Target: a formation energy of -0.880 eV/atom ± 0.030 eV/atom, sought among 9 crystals that contain zinc. Each candidate is a separate SevenNet-0 calculation in SevenNet.

Earlier calculations give the following values of volume per atom for the candidates:

```
candidate   structure  volume per atom (Å³)
Zn2PbTe2Se         Cm                  31.9
ZnGa2SiO6      P4/mmm                  10.2
ZnCd2O3         P-6m2                  14.8
Li2ZnGe          Cmcm                  17.0
ZnCd2HgO4        P3m1                  16.1
Mg2ZnO3         P-6m2                  11.5
ZnSiP2          I-42d                  19.3
TiZn2        P6_3/mmc                  15.2
MgZn3S4         Pm-3m                  17.0
```

Earlier results for crystals that contain zinc show that those with a larger volume per atom mostly have a higher formation energy, and this guided the choice of candidates. The search begins with Zn2PbTe2Se, whose formation energy comes out at -0.454 eV/atom. With the result too high, the next choice is ZnSiP2, which has a smaller volume per atom (19.3 Å³). The calculation gives -0.324 eV/atom. Against expectation, ZnSiP2 took the result away from the target. Clearly more than volume per atom is involved. The search proceeds with the remaining candidates. As the result exceeds the target, the next candidate has a smaller volume per atom. ZnCd2O3 (14.8 Å³) yields -1.084 eV/atom. On a linear estimate the target corresponds to a volume per atom of about 16.0 Å³. Among those left, ZnCd2HgO4 lies closest with 16.1 Å³. Its result is -0.898 eV/atom. The result lies within the tolerance, which makes this the crystal being looked for.